Here I look among 9 vanadium-doped crystals for one with a substitution energy of 4.1 eV within 0.1 eV, calculating each candidate in turn with PBE in VASP 6.6.1.

The table below shows the distance to the site's neighbours for every candidate, taken from earlier calculations.

```
candidate,crystal structure,defect,mean distance to neighbours (Å)
TaNb3,Fm-3m,"V-doped, cell of 32 atoms",2.812
BaSnO3,cubic perovskite,"V-doped, cell of 40 atoms",1.996
TiTaAl6,Cmmm,"V-doped, cell of 32 atoms",2.796
Cu2ZnSnSe4,I-42m,"V-doped, cell of 32 atoms",2.404
TiSiO4,Cmmm,"V-doped, cell of 24 atoms",1.936
Ti2RuRe,Heusler,"V-doped, cell of 32 atoms",2.720
ZrHf3O8,Pmm2,"V-doped, cell of 24 atoms",1.852
Li2TiWO6,R3,"V-doped, cell of 40 atoms",1.933
HfTi3O8,Cmmm,"V-doped, cell of 24 atoms",1.953
```

I choose using a trend from earlier results for vanadium-doped crystals: where the distance to the site's neighbours is larger, the substitution energy is mostly lower.

I start with V-doped TaNb3, whose substitution energy comes out as 0.2 eV.

Since that falls short, I pick V-doped TiSiO4, with the smaller distance to the site's neighbours of 1.936 Å. Its result is 1.9 eV.

To bring the value up I need a smaller distance to the site's neighbours, so I calculate V-doped ZrHf3O8 (1.852 Å) and find 4.1 eV.

With this I have found the crystal for the target of 4.1 eV after three runs.